### Finding the share of O replaced by S that gives WO3 (P6/mmm) a wanted mean nearest-neighbour distance

We want the mean nearest-neighbour distance of WO3 (P6/mmm) to be 2.3384 Å, within 0.0200 Å, and vary the share of O replaced by S to get there. The calculations use PET-MAD-S 1.6 in UPET. Only the following settings can be run: 0, 33.3, 66.7, 77.8 and 100 %.

A first calculation at 66.7 % gives 2.1186 Å. This is too low, and one run does not show which way to go, so a second run is made at 0 %. It gives 1.8991 Å.

That moved away from the target. Going the other way, to 77.8 %, gives 2.1939 Å. The direction was right but the step too small. A run at 100 % gives 2.3308 Å. Since this lies within the tolerance, the setting is accepted and the search ends.